I look for an electronic permittivity of 5.31, within 0.10, among 11 crystals of space group P4/mbm. The calculations are done with PBEsol in VASP, one crystal at a time.

I start from the band gap of the candidates, which is known from earlier calculations:

```
candidate  band gap (eV)
RbAlF4             7.070
NaNbO3             1.653
NaTaO3             2.257
Cs2IF              3.163
KAlF4              7.072
SrZrO3             3.229
Sr2HfTiO6          1.981
Cs2ClF             4.774
LiTaO3             2.352
Sr2ZrHfO6          3.845
SrHfO3             3.633
```

Within crystals of space group P4/mbm, earlier results point to a trend: the band gap and the electronic permittivity mostly move in opposite directions. I choose the next candidate with this in mind.

1. My first choice is Cs2IF, with a result of 2.86.
2. The result is too low. The next candidate should have a smaller band gap, so I take NaNbO3, with 1.653 eV, and obtain 6.26.
3. A linear estimate from the last two runs gives a band gap of about 2.075 eV. The closest candidate still available is Sr2HfTiO6, at 1.981 eV, and it comes out at 5.33.

The result lies within the tolerance of the target, which makes this the crystal I wanted.